**Matching a target ionisation energy within a set of films with (001) faces**

Using HSE06@PBE in GPAW 26.7.0, we work through 12 films with (001) faces, one at a time, in search of an ionisation energy of 6.731 eV within 0.100 eV. We use crystal structures that were relaxed beforehand with PBEsol. For each candidate, the band gap is already known from earlier calculations:

| candidate | crystal structure | film | band gap (eV) |
|---|---|---|---|
| ZrO2(001) | P4_2/mnm | 6.5 Å | 5.9 |
| CaO(001) | rock salt | 14.3 Å | 4.3 |
| Ir2SbAsS2(001) | P2_1 | 11.8 Å | 1.0 |
| TaAlO4(001) | P2/c | 9.8 Å | 4.9 |
| LiF(001) | rock salt | 4.0 Å | 8.7 |
| Li2HIO(001) | Pnma | 13.0 Å | 4.8 |
| CdS2(001) | Pa-3 | 9.4 Å | 2.0 |
| TaAgS3(001) | Pnma | 6.1 Å | 1.6 |
| Ba2ZrO4(001) | I4/mmm | 20.2 Å | 4.2 |
| PbGeO3(001) | C2/m | 6.7 Å | 3.0 |
| KNa2SbS4(001) | I-42m | 7.8 Å | 3.5 |
| SnS2(001) | Fd-3m | 10.4 Å | 1.8 |

Earlier results establish a rule that holds for films with (001) faces: the band gap and the ionisation energy mostly rise together. This rule steers the search.

The first candidate is TaAlO4(001), and its ionisation energy comes out as 8.013 eV. The value exceeds the target, so we move to PbGeO3(001), whose band gap of 3.0 eV is smaller. It gives 6.733 eV. The value lies within the tolerance, so this is the crystal in question and no further candidates need checking.